Picking out one of the crystals of four elements by its band gap

Let's find which of 10 crystals of four elements reaches a band gap of 3.3 eV, within 0.1 eV. The band gap of each candidate comes from PBE+D3(BJ) in Quantum ESPRESSO, one at a time. One thing to keep in mind: the structures were relaxed beforehand with a different method, PBEsol. We start with the mean atomic mass, which is known for all of them.

| candidate | mean atomic mass (u) |
|---|---|
| MgCdSn2O6 (R3) | 47.0 |
| Si2GeSnO8 (P-4m2) | 31.3 |
| AlInAsP (Pmn2_1) | 61.9 |
| Ba6SiGeO10 (I-42m) | 60.3 |
| Ba2ZnHgO4 (P4/mmm) | 75.6 |
| MgZnCd2O4 (Pm) | 47.3 |
| SrCaPI (Pmm2) | 71.4 |
| Ga3InAsN3 (P3m1) | 55.1 |
| GeSb2Te2Se2 (R-3m) | 104.2 |
| Ga4AsPN2 (P-42m) | 51.6 |

We can lean on what is known for crystals of four elements. There, those with a higher mean atomic mass have mostly shown a smaller band gap, and this guides the choice.

The first candidate is Ga3InAsN3, which gives 0.0 eV.

Since that's too low, we look for a lower mean atomic mass. For MgCdSn2O6 the mean atomic mass is 47.0 u, and the result is 1.8 eV.

The value is below the target, so we move to Si2GeSnO8, with its lower mean atomic mass of 31.3 u. It gives 3.4 eV.

Since the result is within the tolerance of the target value, this is the crystal we wanted.